## Maximum zone-centre phonon frequency without LO shift across crystals that contain mercury: search for a target value

Goal: a maximum zone-centre phonon frequency without LO shift of 128 cm⁻¹ (tolerance 9 cm⁻¹) among 9 crystals that contain mercury. Method: r2SCAN in the unnamed code, one candidate per run. From earlier calculations I already have the volume per atom for every candidate, as shown in the following table.

| candidate | structure | volume per atom (Å³) |
|---|---|---|
| Zn2Hg2TeS3 | P3m1 | 24.7 |
| HgPbTe2 | R3m | 41.4 |
| Hg2TeSe | P3m1 | 32.5 |
| Hg4Te2SeS | P3m1 | 31.6 |
| Zn2Cd3Hg3Se8 | Cmm2 | 27.4 |
| HgF2 | fluorite | 14.2 |
| CdCo6Hg2Si3 | Cmmm | 12.5 |
| Zn2HgTe2Se | P3m1 | 28.8 |
| CaHgSO | P6_3mc | 19.9 |

Among crystals that contain mercury, earlier results indicate that a larger volume per atom usually comes with a lower maximum zone-centre phonon frequency without LO shift. This tells me which candidate to try.

I began with Hg4Te2SeS, whose maximum zone-centre phonon frequency without LO shift I calculated as 236 cm⁻¹.

Since the value exceeds the target, I took HgPbTe2, whose volume per atom is larger at 41.4 Å³. The result was 130 cm⁻¹.

That matches the target of 128 cm⁻¹ within the tolerance, so this is the crystal I was after.